We search for the pressure that brings the density of InAu (Cmmm) to 12.993 g/cm³. The tolerance is 0.060 g/cm³. All runs use PBE in VASP 6.6.1. The runs are limited to 0, 1.5, 3, 4.5 and 6 GPa.

A run at 0 GPa comes first. It gives 11.844 g/cm³. The current value is too low. The next setting follows from physics, because pressure raises the density. We choose 1.5 GPa. It yields 12.367 g/cm³. A straight line through the last two runs reaches the target at about 3.3 GPa. The nearest available setting is 3 GPa. It gives 12.589 g/cm³. By a linear estimate, the target lies at about 5.7 GPa. The next run is at 6 GPa, the nearest available setting. It yields 12.989 g/cm³. The target of 12.993 g/cm³ is reached at 6 GPa, where the value is 12.989 g/cm³.